# A prescribed surface energy for HfN (rock salt) and the thickness of a film with (110) faces required to reach it

It is asked at which thickness of a film with (110) faces the surface energy of HfN (rock salt) reaches 2.375 J/m², within 0.001 J/m². The question is answered by calculations with MACE-MPA-0 in MACE. The settings open to calculation are restricted to 4.8, 6.4, 7.9 and 9.5 Å.

A value of 2.544 J/m² results from the first run, at 4.8 Å. A value that is too high was obtained in the first run, which used the end point of the range of settings. The remaining settings all lie on one side of it, and 7.9 Å is taken next. It gives 2.378 J/m².

The direction of the last step was correct, but its size was too small. At 9.5 Å, further along, 2.375 J/m² is obtained. Since this falls within the tolerance, the search is complete, three runs having been made.

The following table records all of the runs described above, in chronological order.

```json
[
  {"thickness (Å)": 4.8, "surface energy (J/m²)": 2.544},
  {"thickness (Å)": 7.9, "surface energy (J/m²)": 2.378},
  {"thickness (Å)": 9.5, "surface energy (J/m²)": 2.375}
]
```